The question is at which pressure the density of MgSe (rock salt) reaches 4.471 g/cm³, within 0.020 g/cm³. Calculations with r2SCAN in VASP answer it. Runs are available only at 0, 1.5, 3, 4.5 and 6 GPa.

Starting at 0 GPa, the calculation gives 4.206 g/cm³. So far the result is too low. Because pressure raises the density, the search moved to 3 GPa. That run gave 4.383 g/cm³. The last two runs, joined by a straight line, point to about 4.5 GPa. The next run is at 4.5 GPa, the nearest setting. It gives 4.464 g/cm³. The search finished after three runs. The last result is within the tolerance.